### On the biaxial strain in the (0001) plane required for a given maximum zone-centre phonon frequency without LO shift of GaIn3Se3S (P3m1)

Calculations with PBE+D3(BJ), performed in the unnamed code, are used to determine the biaxial strain in the (0001) plane at which GaIn3Se3S (P3m1) attains a maximum zone-centre phonon frequency without LO shift of 281.7 cm⁻¹, to within 1.0 cm⁻¹. The set of settings at which calculations were possible is limited to -1.2, 0, +1.2 and +2.4 %.

The first calculation, at 0 %, gives 274.9 cm⁻¹. The value lies below the target. To establish the direction in which to proceed, a second run is made at +2.4 %, with the result 259.3 cm⁻¹. A straight line through the last two results reaches the target at about -1.0 %. The nearest available setting is -1.2 %, which gives 282.4 cm⁻¹. With this result inside the tolerance, the search is complete after three runs.